**A survey of selenium vacancies in crystals that contain sulfur for a prescribed defect formation energy**

Which of 14 selenium vacancies in crystals that contain sulfur has a defect formation energy of 3.769 eV, to within 0.090 eV? To answer this, the defect formation energy is calculated with PBE+D3(BJ) in the unnamed plane-wave code for one candidate at a time. The maximum shift of a host atom of each candidate is known from earlier calculations and is listed below.

| candidate | crystal structure | defect | max. shift of a host atom (Å) |
|---|---|---|---|
| Zr3TiSe7S | P3m1 | Se vacancy (site 3 of 7), cell of 35 atoms | 0.28 |
| Sb2SeSI2 | P2_1/m | Se vacancy, cell of 23 atoms | 0.55 |
| GaTlSeS | P3m1 | Se vacancy (next to 3 Tl), cell of 31 atoms | 1.01 |
| Mo4TeSe4S3 | Pm | Se vacancy (site 1 of 4), cell of 23 atoms | 0.10 |
| NbWSe2S2 | P3m1 | Se vacancy (next to 3 W), cell of 23 atoms | 0.07 |
| Ga8Se5S3 | P3m1 | Se vacancy (site 5 of 5), cell of 47 atoms | 0.38 |
| WMo3Se3S5 | Cm | Se vacancy (site 2 of 3), cell of 23 atoms | 0.06 |
| WMo3Se4S4 | Cm | Se vacancy (site 4 of 4), cell of 23 atoms | 0.06 |
| Al8Se7S | Cm | Se vacancy (site 3 of 7), cell of 31 atoms | 0.28 |
| Hf4TiSe8S2 | P3m1 | Se vacancy (site 3 of 8), cell of 44 atoms | 0.29 |
| Hf3Se5S | P3m1 | Se vacancy (site 4 of 5), cell of 35 atoms | 0.05 |
| MoSeS | P-6m2 | Se vacancy, cell of 23 atoms | 0.06 |
| Nb2SeS3 | P3m1 | Se vacancy (site 2 of 2), cell of 35 atoms | 0.53 |
| Ga3InSe2S2 | P3m1 | Se vacancy (site 2 of 2), cell of 31 atoms | 0.22 |

Among selenium vacancies in crystals that contain sulfur, a larger maximum shift of a host atom has in earlier results mostly gone together with a lower defect formation energy. The search draws on this tendency. The first calculation, for the Se vacancy in Ga3InSe2S2, gives a defect formation energy of 2.875 eV. The result lies below the target. A candidate with a smaller maximum shift of a host atom is therefore selected, namely the Se vacancy in Hf3Se5S, at 0.05 Å, and its calculation yields 3.769 eV. This crystal thus satisfies the criterion, and the search ends here.